A crystal with a transverse speed of sound of 2.554 km/s, within 0.100 km/s, is sought among 12 crystals of three elements. One candidate at a time is calculated with SevenNet-0 in SevenNet 0.13.0.

We list the mean nearest-neighbour distance of the candidates in the table below. The values are taken from earlier calculations.

```
candidate         mean nearest-neighbour distance (Å)
Zr3Ge3N8 (R3)                                    1.92
Si7GeC8 (R3m)                                    1.90
Zr2HfN3 (I4/mmm)                                 2.27
Ti6C5N (P-3m1)                                   2.15
LiInO (P4/mmm)                                   2.18
Co2NiPt (Pmmm)                                   2.47
GaIn3As4 (P-43m)                                 2.58
NiPdSi (P3m1)                                    2.35
Nb2CN (P4/mmm)                                   2.24
Al4BP5 (Cm)                                      2.23
ZrNb3O8 (P2/m)                                   2.04
B2AsP (P-4m2)                                    2.01
```

For crystals of three elements, earlier results link the mean nearest-neighbour distance to the transverse speed of sound. Those with a larger mean nearest-neighbour distance mostly have a lower transverse speed of sound. The search makes use of this trend.

1. For Nb2CN, the first candidate, the transverse speed of sound is 3.860 km/s.
2. This result is too high, so the next candidate should have a larger mean nearest-neighbour distance. It is Co2NiPt, with a mean nearest-neighbour distance of 2.47 Å, and gives 2.475 km/s.

This crystal is the one that was sought. Its value matches the target of 2.554 km/s within the tolerance.